## Finding the share of Al replaced by In that gives Al (fcc) a chosen bulk modulus

This search asks which share of Al replaced by In gives Al (fcc) a bulk modulus of 59.9 GPa, with a tolerance of 2.0 GPa. The answer comes from a series of calculations with PBE in VASP. Only 0, 25, 75 and 100 % are available as settings for the runs, and any answer must be chosen from among them.

The first run is made at 100 % and gives a value of 34.1 GPa. Since the first run sat at the edge of the available settings and its value was too low, all remaining candidates lie on one side. Of these, 75 % comes next, and it gives 39.8 GPa. Since the direction was right but the distance too small, the next run is at 25 %, which yields 59.2 GPa. That result is close enough to the target, 59.9 GPa, and the search ends after three runs.